# Choosing the pressure for a target mean nearest-neighbour distance in BeO (wurtzite)

We want to know at what pressure the mean nearest-neighbour distance of BeO (wurtzite) comes to 1.639 Å, give or take 0.001 Å. To find out, we run PBEsol in VASP. Runs can only be done at the following settings: 0, 3, 6 and 12 GPa.

The first setting is 0 GPa, which gives 1.646 Å. It helps to remember that pressure usually brings the atoms closer together. Our value is too high, so 3 GPa is the next setting on the right side, and it gives 1.639 Å. That falls within the tolerance, so the search is finished.